**Searching among crystals of space group P2/m for a chosen effective electron mass**

The task is to find, among 9 crystals of space group P2/m, a crystal with an effective electron mass of 0.284 mₑ, within 0.020 mₑ. We calculate the effective electron mass for one candidate after another, with mBJ in VASP 6.6.1. The crystal structures used here had been relaxed beforehand with r2SCAN. From earlier calculations, the minimum direct gap of each candidate is already known. The values are listed below.

| candidate | minimum direct gap (eV) |
|---|---|
| Mg7ZnO8 | 5.747 |
| MgZn4CdO6 | 2.832 |
| YScIn2N4 | 3.017 |
| ZrHf3O8 | 4.903 |
| Cd4SiSnO8 | 2.617 |
| LuScIn2N4 | 2.982 |
| Ca4SnPbO8 | 3.282 |
| HfCd4SiO8 | 3.151 |
| Cd4SiGeO8 | 2.719 |

To choose among the candidates, we use a trend seen in earlier results for crystals of space group P2/m: those with a larger minimum direct gap mostly show a larger effective electron mass.

We begin with Mg7ZnO8, which gives 0.436 mₑ. Since the value is too high, the next candidate should have a smaller minimum direct gap. We take ZrHf3O8, with 4.903 eV, which gives 1.314 mₑ. The result for ZrHf3O8 moved away from the target, against the rule of thumb, so the minimum direct gap is not all that counts. We continue the search. We are above the target, and a crystal with a smaller minimum direct gap comes next: Cd4SiGeO8, at 2.719 eV. Its result is 0.293 mₑ. This crystal is the one we were looking for, so the search ends here.